Which of the phosphorus-doped crystals that contain sulfur has the wanted maximum gap near the Fermi level

The question is which of 16 phosphorus-doped crystals that contain sulfur has a maximum gap near the Fermi level of 0.38 eV, within 0.08 eV. The maximum gap near the Fermi level is calculated for one candidate at a time with PBE in GPAW. Earlier calculations provide the change in volume per atom for all candidates, listed here.

| candidate | crystal structure | defect | change in volume (%) |
|---|---|---|---|
| ZnBeS2 | P3m1 | P-doped, −3% biaxial strain in the (0001) plane, cell of 36 atoms | 0.402 |
| Cu3AsS4 | Pmn2_1 | P-doped, cell of 32 atoms | -1.399 |
| CaBe2CS | P3m1 | P-doped, +1.2% biaxial strain in the (0001) plane, cell of 30 atoms | 0.112 |
| MgZn5S6 | P3m1 | P-doped, cell of 36 atoms | 0.468 |
| Li2S | Immm | P-doped, +3.6% biaxial strain in the (110) plane, cell of 48 atoms | -0.286 |
| Zn2TeS | R3m | P-doped, cell of 28 atoms | -0.476 |
| Zn3Cd2Se2S3 | R3m | P-doped, cell of 30 atoms | 0.126 |
| Ge3TeSeS | Cm | P-doped, cell of 24 atoms | -3.118 |
| Al2CS | R3m | P-doped, cell of 28 atoms | 0.245 |
| NaS2 | I-42d | P-doped, cell of 24 atoms | 1.423 |
| ZnS | wurtzite | P-doped, cell of 36 atoms | 0.122 |
| Sr2SeS | P4/mmm | P-doped, cell of 32 atoms | -0.202 |
| Cd2TeS | P-4m2 | P-doped, cell of 32 atoms | -2.184 |
| Pb2SeS | R-3m | P-doped, cell of 28 atoms | -1.791 |
| CsLi3S2 | P-3m1 | P-doped, cell of 36 atoms | 0.839 |
| Ge2Se3S | C2 | P-doped, +2% biaxial strain in the (100) plane, cell of 36 atoms | -0.285 |

The choice is guided by earlier results for phosphorus-doped crystals that contain sulfur. In these, crystals with a larger change in volume per atom mostly also have a larger maximum gap near the Fermi level.

Starting with P-doped Cu3AsS4, the maximum gap near the Fermi level is 0.48 eV. The result is above the target. I turn to a crystal with a smaller change in volume per atom, P-doped Pb2SeS (-1.791 %), which gives 0.33 eV. The search is complete after two runs, since this crystal is the one that was looked for.